This entry identifies which of 8 crystals that contain tellurium has an effective electron mass of 0.16 mₑ, within 0.02 mₑ. It calculates the effective electron mass for one candidate at a time with LAK in VASP. A separate method, rev-vdW-DF2, supplies the relaxed crystal structures used here. Earlier calculations give the band gap of each candidate, as the following table lists.

| candidate | band gap (eV) |
|---|---|
| Sc4GeTe7 (P-3m1) | 0.62 |
| GeBi2Te2Se2 (R3m) | 0.77 |
| SnBiSbTe4 (R3m) | 0.42 |
| Ge4TeSe2S (Pm) | 0.77 |
| Pb3TeO6 (Cmcm) | 1.24 |
| ZnSnTe2 (Pmn2_1) | 0.43 |
| GeBi2Sb2Te7 (P3m1) | 0.32 |
| Pb4TeSe2S (Pm) | 0.77 |

The search relies on a trend from earlier results for crystals that contain tellurium: where the band gap is larger, the effective electron mass is mostly larger as well.

The first candidate is GeBi2Sb2Te7. Its effective electron mass is 0.08 mₑ.

The value is too low, so ZnSnTe2, with a larger band gap of 0.43 eV, comes next and gives 0.16 mₑ.

This matches the target of 0.16 mₑ, and the search ends after two runs.